# Selecting among crystals of space group R-3m that contain oxygen by transverse speed of sound

One candidate at a time, MACE-MPA-0 calculations in MACE give the transverse speed of sound of 15 crystals of space group R-3m that contain oxygen, until one reaches 2.772 km/s within 0.090 km/s.

Each candidate's mean atomic mass is available in advance and appears in the table below.

```
candidate    mean atomic mass (u)
KBiO2                       70.02
Mg4Zn3O7                    28.95
CaNiO2                      32.69
KSbO2                       48.21
CsPd2O3                     65.62
Zr3HfO8                     48.35
Ti2CO                       30.94
Li2NbCr3O8                  27.91
NbGeO4                      38.26
AlIn3Cd2O8                  51.73
Al3InCd2O8                  39.18
InAuO2                      85.95
Mg4SnO5                     29.59
KAsO2                       36.50
La4Zr3HfO14                 55.99
```

In crystals of space group R-3m that contain oxygen, the transverse speed of sound is mostly lower when the mean atomic mass is higher, as earlier results show. The search uses this trend to pick candidates. Calculation of CaNiO2 comes first and gives 4.344 km/s. The result lies above the target. Next is CsPd2O3, whose mean atomic mass of 65.62 u is higher, and the calculation gives 1.829 km/s. Drawing a straight line through the last two results places the target near a mean atomic mass of 53.27 u. Next is AlIn3Cd2O8 (51.73 u), which gives 2.785 km/s. The result is close enough to the target, and the search stops at this crystal.